This section follows a search through 11 crystals that contain copper for a mean nearest-neighbour distance of 2.46 Å, with a tolerance of 0.03 Å, where each candidate was calculated in turn with PBEsol in VASP.

The following table gives the known mean atomic mass of each candidate.

| candidate | structure | mean atomic mass (u) |
|---|---|---|
| AlCuF4 | Cmmm | 28 |
| CoNi2Cu2 | R-3m | 61 |
| CuRuTeSe | R3m | 93 |
| InCuAg | Imma | 95 |
| CuI | wurtzite | 95 |
| SrLaCuO4 | Cmmm | 51 |
| CuAg5Sn2 | Pmm2 | 105 |
| InCuSnBi | P3m1 | 127 |
| CuPt2 | I4/mmm | 151 |
| Al3CuP2S2 | P-4m2 | 34 |
| CaCu2SiTe4 | I-42m | 88 |

The choice of candidates was guided by a trend seen earlier for crystals that contain copper: where the mean atomic mass is higher, the mean nearest-neighbour distance is mostly larger as well.

The first calculation, for InCuAg, gives a mean nearest-neighbour distance of 2.72 Å. Being too high, the result leads to CoNi2Cu2, a candidate with a lower mean atomic mass of 61 u. Its calculation gives 2.45 Å. The value is close enough to 2.46 Å to identify this crystal as the one sought, after two runs.